Among 12 crystals of space group Cm, a crystal with a mean nearest-neighbour distance of 1.989 Å, within 0.030 Å, was sought. Candidates were calculated one after another using LDA in VASP.

Each candidate is listed below with its mean atomic mass, which was known before the search.

```
candidate,mean atomic mass (u)
Al3In3Sb5P,88.77
Al4Ni8BiSb3,71.98
HfTi7Si8,46.14
Sc2Cd3SiO8,41.66
Mg2HgSeS2,65.38
In2Cd3SiO8,51.64
AlB5N6,13.76
AlIn3P4,61.92
AlGa2InSb4,96.04
Hg7Te5SeS,153.80
Cs2Cd2Sb2SeS5,81.12
Al2Ga3In3Sb8,98.85
```

Among crystals of space group Cm, a higher mean atomic mass had mostly gone with a larger mean nearest-neighbour distance in earlier results, and the choice was guided by this.

Starting with AlGa2InSb4, the result was 2.649 Å. To bring the value down toward the target, Sc2Cd3SiO8 was taken next for its lower mean atomic mass of 41.66 u. The result was 1.969 Å. This crystal was within the tolerance of the target, and the search ended after two runs.